## Determination of the biaxial strain in the (001) plane that sets the mean nearest-neighbour distance of YSc2In2N5 (Immm)

Question: at which biaxial strain in the (001) plane does the mean nearest-neighbour distance of YSc2In2N5 (Immm) reach 2.281 Å, within 0.001 Å? Calculations with PBE in Quantum ESPRESSO are used to answer it. Only the settings -0.8, 0, +0.8 and +1.6 % are accessible to the calculations.

The first run, at 0 %, gives 2.292 Å. With the result too high, the search turns to the side indicated by physics: stretching a crystal usually moves its atoms apart. Accordingly, -0.8 % is run next and returns 2.281 Å. The value is within the tolerance. The search ends.